## Finding the strain along [100] under uniaxial stress that sets the mean nearest-neighbour distance of Ni8Si7Ge (Pm)

For Ni8Si7Ge (Pm), the strain along [100] under uniaxial stress is changed until the mean nearest-neighbour distance is 2.299 Å, within 0.001 Å. All runs are done with PBE in VASP 6.6.1. Only the values 0, +1.5, +3 and +4.5 % can be sampled in the calculations.

The first run, at +3 %, gives 2.308 Å. The last value was too high. It is known that stretching a crystal usually moves its atoms apart. This points to +1.5 % as the next setting. The run gave 2.302 Å. The step went the right way. Going further, to 0 %, gives 2.297 Å. We found no setting that fits. 0 % and +1.5 % are neighbouring settings, and their results bracket the target of 2.299 Å. Both fall outside the tolerance. 0 % gives the closest value, 2.297 Å. A straight line between the two results meets the target at about +0.6 %.